Goal: a band gap of 0.65 eV for Zn6Hg2SeS7 (P3m1), within 0.01 eV, set by biaxial strain in the (11-20) plane. All runs are PBE calculations in CP2K. The available settings are limited to -2, -1, 0, +1 and +2 %. No other values can be run.

At 0 %, the result is 0.73 eV. This is too high, and one run does not show which direction lowers it. A second run at −1 % gives 0.75 eV. The step moved away from the target, so +1 % is tried instead: 0.64 eV. The target is met within the tolerance, which ends the search.